The task: find one of 11 crystals that contain titanium whose density is 4.6 g/cm³, within 0.2 g/cm³. We calculate candidates one by one with r2SCAN in the unnamed plane-wave code. We already know the mean atomic mass for each candidate:

| candidate | mean atomic mass (u) |
|---|---|
| ZrTi (WC type) | 70 |
| Li5TiAs2N (P4/mmm) | 27 |
| Ti5V3O16 (P1) | 27 |
| Ba2TiSnO6 (P4mm) | 54 |
| BaLaTi2O6 (Fm-3m) | 47 |
| TiAl10W (P312) | 42 |
| Ba2SrTi3O9 (P-3m1) | 43 |
| Zr2HfTiN4 (I-4m2) | 58 |
| ZrTi2NbSi8 (Amm2) | 42 |
| Hf2TiSi3 (P-3m1) | 82 |
| TiPdGe (P-62m) | 76 |

For crystals that contain titanium, earlier results link the two properties: when the mean atomic mass is higher, the density is mostly higher. We choose candidates with this in mind.

1. First we calculate Hf2TiSi3. We get 7.4 g/cm³.
2. We need a lower value, so we move to a lower mean atomic mass. Ba2TiSnO6 has 54 u and gives 6.6 g/cm³.
3. The result lies above the target. The next candidate needs a lower mean atomic mass. We take Li5TiAs2N (27 u) and get 3.3 g/cm³.
4. The result lies below the target. The next candidate needs a higher mean atomic mass. We take TiAl10W (42 u) and get 4.5 g/cm³.

The answer is TiAl10W. It gives 4.5 g/cm³, after four runs in total.